Here the question is which of 16 crystals that contain indium reaches an estimated Vickers hardness of 4.9 GPa, within 0.2 GPa. The candidates are calculated with PET-OMAD-S in UPET, one at a time. Each candidate's mean nearest-neighbour distance has been calculated before, and the values are summarised below.

```
candidate       structure  mean nearest-neighbour distance (Å)
In6SbAsP4            C222                               2.5843
AlGa2In2SbAs4          Cm                               2.5048
In5Sb2As3           I-4m2                               2.7000
AlIn4Sb2As3           R3m                               2.6215
In6Sb2AsP3           P3m1                               2.6075
Al3GaIn4N8           P3m1                               1.9747
GaInSb2               R3m                               2.6950
GaIn3As2P2          P-4m2                               2.5233
AlGaIn4P6              P1                               2.4383
Al6Ga4In2As3P9         P1                               2.3853
Ga2InBAs4              Pm                               2.2931
Ga3In3As2N4          P3m1                               2.1690
AlIn2As3             P3m1                               2.5429
InB3As4             P-43m                               2.1981
AlGa3InAs5            R3m                               2.4695
In6As5P              P3m1                               2.6128
```

Among crystals that contain indium, earlier results show a general pattern: where the mean nearest-neighbour distance is larger, the estimated Vickers hardness is mostly lower. This helps guide the search. The first candidate is Al3GaIn4N8, with an estimated Vickers hardness of 10.5 GPa. Too high. In6SbAsP4, with a larger mean nearest-neighbour distance of 2.5843 Å, comes next. It yields 4.0 GPa. A linear estimate from the two most recent results suggests a mean nearest-neighbour distance of roughly 2.4999 Å. The closest candidate left is AlGa2In2SbAs4, at 2.5048 Å, which yields 4.3 GPa. A straight line through the last two results puts the target at a mean nearest-neighbour distance of about 2.3458 Å. Of the remaining candidates, Al6Ga4In2As3P9 comes nearest, with 2.3853 Å, and gives 5.8 GPa. Joining the last two results with a straight line points to a mean nearest-neighbour distance near 2.4570 Å. The closest remaining candidate is AlGa3InAs5, at 2.4695 Å, which yields 4.9 GPa. With this result the search ends: this crystal is the one that was looked for.